Calculations with PBE in SIESTA 5.4.2 are made, candidate by candidate, to find which of 15 films that contain scandium reaches an ionisation energy of 4.30 eV within 0.10 eV. The crystal structures had been relaxed beforehand with PBEsol.

Earlier calculations give the band gap of every candidate, as listed in the following table.

```
candidate	crystal structure	film	band gap (eV)
ScAl2Ga3N6(10-10)	P31m	4.8 Å	1.8
Sc3Ga2N5(001)	C2/m	19.7 Å	1.1
ScGaHgO4(11-20)	R3m	5.0 Å	2.5
Sc3AlInN5(110)	I4mm	6.7 Å	1.0
NaScZn4N4(100)	P2/m	11.5 Å	1.0
Sc4AlN5(110)	I4/mmm	8.8 Å	0.4
ScTlSe2(11-20)	R-3m	5.8 Å	0.5
Y2Sc2InN5(110)	I4mm	9.4 Å	0.9
ScAl2InN4(110)	Imma	10.8 Å	1.6
Sc5InN6(100)	C2/m	14.3 Å	0.1
ScZnAlO4(11-20)	R3m	4.8 Å	3.0
Sc2Al5In3N10(11-20)	–	8 Å, Sc at the surface	1.8
ScAlN2(10-10)	R-3m	5.3 Å	0.5
Sc2AlN3(100)	Cmc2_1	10.6 Å	1.1
Sc2AlGaN4(11-20)	P3m1	5.0 Å	1.8
```

Earlier results for films that contain scandium show that those with a larger band gap mostly have a higher ionisation energy. For films that contain scandium, this is used to guide the choice. For Sc3AlInN5(110), the first candidate, an ionisation energy of 3.63 eV is obtained. A larger band gap is sought because the last value is too low. The candidate ScAl2InN4(110) (1.6 eV) is taken and gives 4.21 eV. The target of 4.30 eV is met, so this is the crystal that was looked for.